In-plane stress of Cu6TeSe5 (P3m1) as a function of biaxial strain in the (0001) plane

The question is at which biaxial strain in the (0001) plane the in-plane stress of Cu6TeSe5 (P3m1) reaches 2.714 GPa, within 0.300 GPa. We answer it with PET-MAD-S 1.6 calculations in UPET. Keep in mind that the calculations are available at -2, -1, +1 and +2 % and at no other settings.

Run 1 is at +1 % and yields 1.255 GPa. At this point the result is too low. It is known that more stretching needs more tensile stress. Following that, the next run uses +2 %, and the value there is 2.610 GPa. That meets the target within the tolerance, which ends the search after two runs.